# Finding the biaxial strain in the (0001) plane at which Pt3Ru5 (P-6m2) reaches a given mean nearest-neighbour distance

We searched for the biaxial strain in the (0001) plane that brings the mean nearest-neighbour distance of Pt3Ru5 (P-6m2) to 2.6589 Å within 0.0003 Å, using r2SCAN in VASP. We can run at -2, -1, 0, +1 and +2 % and at no other setting.

A first calculation at −2 % yields 2.6328 Å. Because stretching a crystal usually moves its atoms apart, a result that is too low points to −1 %. That run gives 2.6423 Å. From a straight line through the last two runs, the estimate is +0.7 %. The run at +1 %, nearest to it, gives 2.6583 Å. Right direction, too short a step. Going on to +2 % gives 2.6597 Å. The target of 2.6589 Å falls between the results for +1 % and +2 %, two adjacent settings, and neither result is within tolerance. So no setting fits. The closest is +1 % (2.6583 Å), and a straight line between the two meets the target at roughly +1.4 %.

Every run, listed in the order it was made:

```
strain (%)  mean nearest-neighbour distance (Å)
−2                                       2.6328
−1                                       2.6423
1                                        2.6583
2                                        2.6597
```